We search 12 crystals that contain nitrogen for a density of 7.810 g/cm³, allowing 0.300 g/cm³ either way. One candidate at a time, the density is calculated with MACE-MPA-0 in MACE.

The mean atomic mass of the candidates is already available and is listed here.

```
candidate           mean atomic mass (u)
Sc2AlGa3PN5 (P3)                    35.6
MgVN2 (P3m1)                        25.8
VWCN (R3m)                          65.2
Ta3Nb3CN5 (Pm)                      75.3
ZrTi2N3 (C2/m)                      38.2
YSc2Al2GaN6 (C2)                    32.2
ZrMoN2 (P6_3/mmc)                   53.8
CrN (P6_3mc)                        33.0
TiNbWN3 (Pm)                        61.1
Sc2Ga2PN3 (I4/mmm)                  37.8
TiTaWN3 (P-62c)                     75.8
Lu2PN (P4/mmm)                      98.7
```

Among crystals that contain nitrogen, a higher mean atomic mass usually goes with a higher density, according to earlier results. This helps us decide which candidate to try next.

The first candidate is ZrTi2N3, and its density comes out at 5.990 g/cm³. Too low. The next candidate should have a higher mean atomic mass, so we pick ZrMoN2, with 53.8 u, and get 8.018 g/cm³. So this crystal is the one we were searching for, and we can stop here.